Searching crystals that contain selenium for a chosen formation energy

Among 13 crystals that contain selenium, which one has a formation energy of -0.6121 eV/atom (within 0.0200 eV/atom)? We compute candidates singly with PBEsol in GPAW.

The mean atomic mass is known beforehand for every candidate, as the table shows.

```
candidate,mean atomic mass (u)
MgCd4HgSe6 (Cm),95.70
ZnHgSiSe2S2 (C2),73.73
CdHgTeSe (Pmm2),129.89
HgPbTeSe (P3m1),153.59
GaAuTeSe (P4/mmm),118.32
TiGeSeO2 (Pmm2),46.29
InSe (Pnnm),96.90
GaSbTe2Se (Imm2),105.13
HfCrCuSe4 (P2/m),87.13
Na2SnSe3 (P-1),66.93
Zn4TeSe2S (P3m1),72.39
LiBiSe2 (P4mm),93.47
Zn2Cu4GeSnSe8 (C2),75.50
```

We let earlier results guide the choice: for crystals that contain selenium, the formation energy is mostly higher where the mean atomic mass is higher.

A first calculation for ZnHgSiSe2S2 yields -0.4863 eV/atom. We need a lower mean atomic mass and take Na2SnSe3, with 66.93 u. It returns -0.7379 eV/atom. Fitting a straight line to the last two results places the target at a mean atomic mass of about 70.33 u. Zn4TeSe2S, at 72.39 u, is the closest of those left, and its result is -0.6016 eV/atom. The result satisfies the target -0.6121 eV/atom, so the search ends here. It takes three runs.